For Pt3Ge2 (Cmcm), we look for the share of Ge replaced by Si at which the formation energy equals −0.55 eV/atom within 0.01 eV/atom. Each run uses PBE in VASP. The calculations cover only the settings 0, 25, 50, 75 and 100 %.

A first calculation at 100 % returns −0.64 eV/atom. An extreme setting starts the search, and its result falls short of the target. This leaves candidates on one side only. Among them, 50 % comes next and gives −0.55 eV/atom. With this value inside the tolerance, the search stops. It takes two runs in all.